At which biaxial strain in the (0001) plane does the maximum zone-centre phonon frequency without LO shift of Ge3Sn (P-3m1) reach 261.6 cm⁻¹, within 1.0 cm⁻¹? We answer this with PET-OMAD-S calculations in UPET. The calculations can be set up for the following settings and no others: 0, +1.5, +3 and +4.5 %.

The search begins at 0 %, with a result of 264.5 cm⁻¹. The first result, taken at an end of the range, was too high. This leaves only one direction open. Running with +3 % gives 254.8 cm⁻¹.

The last two runs define a line that meets the target near +0.9 %. Running at +1.5 %, the nearest setting, gives 259.7 cm⁻¹. No available setting meets the target of 261.6 cm⁻¹. It lies between the results for the neighbouring settings 0 % and +1.5 %, but both miss the tolerance. The best of the two is +1.5 %, which gives 259.7 cm⁻¹. Linear interpolation places the target near +0.9 %.

The table gives each of these runs in the order in which they were carried out.

```
strain (%)  max. phonon at Γ, no LO shift (cm⁻¹)
0                                          264.5
3                                          254.8
1.5                                        259.7
```